# Finding a crystal with a chosen c-axis Drude plasma energy among crystals that contain beryllium

The question: which of 9 crystals that contain beryllium has a c-axis Drude plasma energy of 4.24 eV, within 0.20 eV? The c-axis Drude plasma energy is calculated with PBEsol in VASP, one candidate at a time.

The following table lists the volume per atom of the candidates. All values come from earlier calculations.

| candidate | structure | volume per atom (Å³) |
|---|---|---|
| Zn5Be | R32 | 13.06 |
| Ta2Be | I4/mcm | 14.47 |
| HfBe5 | P6/mmm | 9.99 |
| Be5Cd | R32 | 10.25 |
| ScBe5 | P6/mmm | 10.25 |
| BeAu2 | I4/mmm | 13.97 |
| BeCd5 | R32 | 18.91 |
| ZnBe | R-3m | 10.91 |
| ZrBe5 | P6/mmm | 10.24 |

Earlier results on crystals that contain beryllium help here. Where the volume per atom is larger, the c-axis Drude plasma energy is mostly higher. The next candidate is chosen on this basis.

The search begins with ZrBe5, which gives 3.53 eV.

We are below the target. We pick a crystal with a larger volume per atom. That is Be5Cd, with 10.25 Å³, and it gives 4.19 eV.

That crystal meets the target of 4.24 eV. The search ends after two runs.